**The pressure at which MgGeAs2 (I-42d) reaches a given maximum zone-centre phonon frequency without LO shift**

We seek the pressure at which MgGeAs2 (I-42d) has a maximum zone-centre phonon frequency without LO shift of 330.0 cm⁻¹, to within 2.0 cm⁻¹, and determine it with PET-OMat-S+D3(BJ) calculations in UPET. Only a discrete set of settings can be examined here, namely 0, 1.5, 3 and 4.5 GPa.

We begin at 0 GPa and obtain 296.3 cm⁻¹. Because the opening run used a setting at the end of the range and fell short, every remaining candidate lies on a single side of it. We take 3 GPa next and obtain 318.5 cm⁻¹.

A straight line through the last two points meets the target at about 4.6 GPa. The nearest available setting, 4.5 GPa, yields 329.3 cm⁻¹. This is close enough to the target, and no further run is needed.

The following table summarizes the runs just described, listed in the order in which they were made.

| pressure (GPa) | max. phonon at Γ, no LO shift (cm⁻¹) |
|---|---|
| 0 | 296.3 |
| 3 | 318.5 |
| 4.5 | 329.3 |